For Pb5SeS4 (I4/mmm), the pressure giving a volume per atom of 25.0 Å³ within 0.1 Å³ is sought by calculation (LDA, VASP 6.6.1). Runs can be set up at 0, 1.5, 3, 4.5 and 6 GPa. Intermediate settings are not possible.

The first calculation, at 0 GPa, yields 25.6 Å³. Current value: too high. Since pressure lowers the volume per atom, the next setting is 1.5 GPa. Result: 25.0 Å³. That meets the target 25.0 Å³ within tolerance. Search stopped after two runs.